Question: at which pressure does the mean nearest-neighbour distance of ZnGa4CdO8 (F-43m) reach 1.9833 Å, within 0.0020 Å? Calculations with PBEsol in VASP are used to answer it. Runs are available only at 0, 2.5, 5, 7.5 and 10 GPa.

First, at 0 GPa: 2.0045 Å.
At this stage the value is too high. Given that pressure usually brings the atoms closer together, 2.5 GPa is the setting to try. It returns 1.9951 Å.
From the last two points, a linear estimate places the target at about 5.6 GPa. The run at 5 GPa, the closest setting, returns 1.9862 Å.
Continuing in the same direction to 7.5 GPa yields 1.9779 Å.
No available setting meets the target. Neighbours 5 GPa and 7.5 GPa bracket 1.9833 Å, yet both miss the tolerance. Closest: 5 GPa, at 1.9862 Å. Linear interpolation puts the target at about 5.9 GPa.

Run log, in chronological order:

| pressure (GPa) | mean nearest-neighbour distance (Å) |
|---|---|
| 0 | 2.0045 |
| 2.5 | 1.9951 |
| 5 | 1.9862 |
| 7.5 | 1.9779 |